Searching among crystals of space group P3m1 for a crystal with a target elastic constant C13

This experiment searches 10 crystals of space group P3m1 for an elastic constant C13 of 68.54 GPa, allowing 4.00 GPa either way. Each candidate is calculated separately with r2SCAN+D3(BJ), using the unnamed plane-wave code.

For each candidate, the table lists the mean nearest-neighbour distance obtained in earlier calculations.

| candidate | mean nearest-neighbour distance (Å) |
|---|---|
| PtSnS4 | 2.47 |
| ScGaN2 | 1.98 |
| Ga4Se3S | 2.42 |
| ScInN2 | 2.11 |
| GeSnSe2S2 | 2.55 |
| W4TeS7 | 2.43 |
| Mo4TeS7 | 2.43 |
| AlInSbAs | 2.55 |
| Al4TeSeS2 | 2.43 |
| Al3AsP2 | 2.37 |

For crystals of space group P3m1, earlier results suggest that the mean nearest-neighbour distance and the elastic constant C13 mostly move in opposite directions. Candidates with a larger mean nearest-neighbour distance are therefore expected to have a lower elastic constant C13.

The first run is for Mo4TeS7 and gives 11.18 GPa.

The value is too low. We move to a smaller mean nearest-neighbour distance and take ScInN2 (2.11 Å), which gives 111.93 GPa.

Since the value is too high, the next crystal should have a larger mean nearest-neighbour distance. The choice is Al3AsP2, at 2.37 Å, and it yields 44.68 GPa.

The search ends here without a match. From the results so far and the rule that guided the search, the wanted crystal should have a mean nearest-neighbour distance between 2.11 Å and 2.37 Å, but none of the untried candidates falls in that range. The closest result was that of Al3AsP2, with 44.68 GPa.